**Finding a crystal with a given maximum zone-centre phonon frequency without LO shift among crystals of space group I-4m2**

The aim of this search is to find which of 12 crystals of space group I-4m2 has a maximum zone-centre phonon frequency without LO shift of 460 cm⁻¹, within 30 cm⁻¹. The maximum zone-centre phonon frequency without LO shift is calculated with LDA in the unnamed code for one candidate at a time.

For each candidate, the bulk modulus is already known from earlier calculations. These values are listed below.

<table>
<tr><th>candidate</th><th>bulk modulus (GPa)</th></tr>
<tr><td>Sc2SeO2</td><td>132</td></tr>
<tr><td>Si2Pb3C</td><td>61</td></tr>
<tr><td>Si2Sn3C</td><td>79</td></tr>
<tr><td>ScNbSiGeO8</td><td>230</td></tr>
<tr><td>Si3GeC2</td><td>150</td></tr>
<tr><td>YNbSiGeS8</td><td>89</td></tr>
<tr><td>NbAlSiGeO8</td><td>238</td></tr>
<tr><td>LuNbSiGeO8</td><td>224</td></tr>
<tr><td>CaCoNiSn2</td><td>88</td></tr>
<tr><td>YNbSiGeO8</td><td>218</td></tr>
<tr><td>CaCoNiSi2</td><td>127</td></tr>
<tr><td>Si2Ge3C</td><td>103</td></tr>
</table>

Earlier results suggest a useful rule for crystals of space group I-4m2: where the bulk modulus is higher, the maximum zone-centre phonon frequency without LO shift is mostly higher as well. The search followed this rule in choosing candidates.

The first candidate is ScNbSiGeO8, and its maximum zone-centre phonon frequency without LO shift comes out as 1022 cm⁻¹.

Since the result lies above the target, the next candidate should have a lower bulk modulus. This is Si2Ge3C, with 103 GPa, and its calculation gives 548 cm⁻¹.

By a linear estimate from the last two runs, the target lies at a bulk modulus of about 79 GPa. The calculation for the nearest remaining candidate, Si2Sn3C with 79 GPa, gives 470 cm⁻¹.

With this result the search is complete: this crystal is the one that was looked for, and it took three runs to find it.